Calculations with r2SCAN+D3(BJ) in VASP are used to find at which pressure the lattice parameter a of B2PN (Amm2) comes to 6.53 Å, within 0.02 Å. Runs could be performed at 0, 1, 2 and 3 GPa and at no other settings.

A first calculation at 0 GPa gives 7.02 Å.

Here the value was too high, and pressure usually shortens the lattice parameters. The next setting chosen on that basis was 2 GPa, giving 6.67 Å.

Drawing a straight line through the last two results puts the target near 2.8 GPa, so the next run is at 3 GPa, the closest setting available. It gives 6.54 Å.

The result falls within the tolerance, which concluded the search.

For reference, the following table gathers every run described above in the sequence in which it was made.

\begin{tabular}{lr}
\hline
pressure (GPa) & a (Å) \\
\hline
0 & 7.02 \\
2 & 6.67 \\
3 & 6.54 \\
\hline
\end{tabular}